The question is at which biaxial strain in the (10-10) plane the volume per atom of MoP (WC type) comes to 14.9 Å³, within 0.1 Å³. It was answered by calculations with PBEsol using GPAW 26.7.0. The settings available for the runs are limited to 0, +1.5, +3 and +4.5 %.

The calculation at 0 %, the first of the series, gave 14.2 Å³. Because stretching a crystal usually gives it more volume, a value that is too low indicates on which side the next setting should lie. Accordingly, +3 % was tried, with a result of 14.7 Å³. By a linear estimate, the target is reached at about +4.2 %. The run at the nearest setting, +4.5 %, yielded 14.9 Å³. As this falls within the tolerance, no further settings were examined.